# Choosing share of Ga replaced by Al to set the lattice parameter a of GaSb (zinc blende)

Question: what share of Ga replaced by Al gives GaSb (zinc blende) a lattice parameter a of 6.137 Å, within 0.002 Å? The runs below use PET-MAD-S 1.6 as implemented in UPET. Available settings: 0, 25, 50, 75 and 100 %. Calculations at other settings are not possible.

The first run, at 25 %, gives 6.151 Å. The value is above the target. To find the direction, I run a second point at 0 %, which gives 6.138 Å. This meets the target within the tolerance, which ends the search after two runs.